For CaMgC2O6 (R-3), the question is which biaxial strain in the (0001) plane gives a density of 2.94 g/cm³ within 0.01 g/cm³. Each run is a PBEsol calculation in VASP. The answer is limited to the computed settings, which are -3.6, -2.4, -1.2 and 0 %.

The search begins at 0 % with a result of 2.88 g/cm³.

The current result is too low, and stretching a crystal usually lowers its density. The search therefore moves to -2.4 %. This gives 2.94 g/cm³. The result lies within the tolerance, and the search stops here.